Ionisation energy of films with (001) faces: search for a target value

The aim is a crystal among 12 films with (001) faces whose ionisation energy is 5.241 eV, within 0.100 eV. The ionisation energy is obtained with r2SCAN in VASP for one candidate after another. Below is the band gap of each candidate, taken from earlier calculations.

```
candidate    crystal structure                    film  band gap (eV)
CdO(001)              P4_2/mnm                   5.4 Å          0.708
SiGeO4(001)            P-42_1m                  16.7 Å          1.621
MgZnO2(001)                  –  8 Å, Zn at the surface          1.930
Ta2O5(001)                C2/c                   8.1 Å          3.422
BiS2(001)                 C2/m                  22.0 Å          1.466
CaTiO3(001)               Pnma                   5.3 Å          3.404
LiScO2(001)           P4_12_12                   6.6 Å          3.872
TaNO(001)                 C2/m                   6.4 Å          2.340
SiSn(001)                 Pmma        12.2 Å, H-capped          0.536
CsCl(001)            rock salt                   7.1 Å          5.384
BaCuO2(001)               Cmcm                   4.0 Å          0.622
BiVO4(001)              I4_1/a                   5.8 Å          2.983
```

For films with (001) faces, earlier results link the band gap to the ionisation energy: where the band gap is larger, the ionisation energy is mostly higher. The choice of candidates follows this.

A first calculation for SiSn(001) yields 4.584 eV. This is too low, so a crystal with a larger band gap is next: BiS2(001), at 1.466 eV. It gives 5.197 eV. This crystal satisfies the target, and no further candidates are needed.